Pressure as a means to set the volume per atom of HfAl (Cmcm)

The question is at which pressure the volume per atom of HfAl (Cmcm) reaches 17.834 Å³, within 0.100 Å³. Calculations with r2SCAN in GPAW 26.7.0 answer it. The calculations cover only the settings 0, 5, 10, 15 and 20 GPa.

At 5 GPa, the first run gives 18.131 Å³. The next run uses 10 GPa and gives 17.549 Å³. This choice follows from the last result, which was too high, and from the fact that pressure lowers the volume per atom. No setting meets the target of 17.834 Å³. It lies between the results for 5 GPa and 10 GPa, which are neighbours. Both miss the tolerance. The nearest result is 17.549 Å³, from 10 GPa. Linear interpolation puts the target at about 7.6 GPa.